## Finding the pressure that gives NbAlRu2 (Heusler) a chosen entropy at 298 K

In this search, the setting that changes is the pressure, and the goal is an entropy at 298 K of 24.1 J/(K·mol of atoms) for NbAlRu2 (Heusler), within 0.1 J/(K·mol of atoms). All runs use PET-OMAD-S in UPET. Only the following settings can be computed: 0, 3, 6, 9 and 12 GPa.

A first calculation at 0 GPa yields 25.6 J/(K·mol of atoms). The first run already used a setting at one end of the available range, and its result came out too high. That leaves only settings on one side to try, so the next run uses 6 GPa. It gives 24.6 J/(K·mol of atoms). Following a straight line through the latest two runs leads to roughly 9.0 GPa. At 9 GPa, the closest setting, the value is 24.2 J/(K·mol of atoms). That result lies within the tolerance, and the search ends here, after three runs.